In this example we have 13 crystals that contain carbon and want to find one whose maximum zone-centre phonon frequency without LO shift is 567.2 cm⁻¹, within 10.0 cm⁻¹. The maximum zone-centre phonon frequency without LO shift is calculated for one candidate at a time, using PBEsol in VASP 6.6.1.

We already know the mean atomic mass for all candidates, and it is listed below.

| candidate | mean atomic mass (u) |
|---|---|
| Ti2VC3 (Immm) | 30.45 |
| SnC (zinc blende) | 65.36 |
| Ti3InC (Pm-3m) | 54.09 |
| ZnCS3 (R-3c) | 34.71 |
| Mg3GaC (Pm-3m) | 30.93 |
| Si7C (P3m1) | 26.08 |
| KSrCO3F (P-6m2) | 29.39 |
| VAlC2 (P6_3mc) | 25.49 |
| Hf2NbC2N (P3m1) | 81.32 |
| TiWC (P3m1) | 81.24 |
| InC (wurtzite) | 63.42 |
| ZrSiC2 (P-4m2) | 35.83 |
| TaWC (P3m1) | 125.60 |

To choose among the candidates, we rely on earlier results for crystals that contain carbon. In those, a higher mean atomic mass has mostly been accompanied by a lower maximum zone-centre phonon frequency without LO shift.

1. A first calculation for Ti3InC gives 661.5 cm⁻¹.
2. This is too high, so we next try a crystal with a higher mean atomic mass: SnC, whose mean atomic mass is 65.36 u. It gives 552.2 cm⁻¹.
3. A linear estimate from the last two results gives a mean atomic mass of about 63.81 u. The closest remaining candidate is InC, at 63.42 u. The result is 562.6 cm⁻¹.

With this result we have found the crystal we were after, and no further calculations are needed. In total, the search for 567.2 cm⁻¹ took three runs.